# Screening crystals of space group P3m1 that contain oxygen by minimum direct gap

Search among 14 crystals of space group P3m1 that contain oxygen for a minimum direct gap of 2.29 eV within 0.10 eV, calculating one candidate at a time with r2SCAN in GPAW. Earlier calculations give the mean nearest-neighbour distance of each candidate:

| candidate | mean nearest-neighbour distance (Å) |
|---|---|
| LaYO3 | 2.325 |
| LiGaO2 | 1.861 |
| ZrHfTiPb3O9 | 2.071 |
| ZrHfSnO6 | 2.185 |
| La5LuO9 | 2.382 |
| LaScO3 | 2.190 |
| LuScO3 | 2.152 |
| Mg4SiGeO8 | 1.809 |
| CaZn2O3 | 1.996 |
| LuYO3 | 2.241 |
| LiAlO2 | 1.774 |
| MgSn2O3 | 2.094 |
| MgCd2O3 | 2.087 |
| ZrHfTiO6 | 2.115 |

Among crystals of space group P3m1 that contain oxygen, a larger mean nearest-neighbour distance has mostly gone with a larger minimum direct gap in earlier results. The choice follows this.

Beginning with LiGaO2, the result is 1.11 eV. That is too low, so the next candidate has a larger mean nearest-neighbour distance: CaZn2O3, with 1.996 Å. It gives 1.66 eV. The last two results, joined by a straight line, reach the target at a mean nearest-neighbour distance of approximately 2.151 Å. The next candidate is therefore LuScO3 (2.152 Å), giving 4.41 eV. Linear estimate from the last two results: mean nearest-neighbour distance about 2.032 Å. Closest remaining is ZrHfTiPb3O9, at 2.071 Å, giving 3.25 eV. The search ended without a match after four runs. From the results so far and the search rule, the wanted crystal should have a mean nearest-neighbour distance between 1.996 Å and 2.071 Å, but no untried candidate falls in that range. The closest result was that of CaZn2O3, at 1.66 eV.